This section locates, by PBEsol calculations in the unnamed code, the share of Sr replaced by Ca for which the lattice parameter a of Sr (hcp) equals 3.85 Å within 0.02 Å. Calculations are available only at 0, 25, 50, 87.5 and 100 %.

The first run, at 50 %, gives 4.01 Å. This is above the target, and a single run does not show which way to move, so a second run is made at 87.5 %. It gives 3.89 Å. Since the last step approached the target without reaching it, we go further, to 100 %, and obtain 3.84 Å. This result lies within the tolerance, which ends the search after three runs.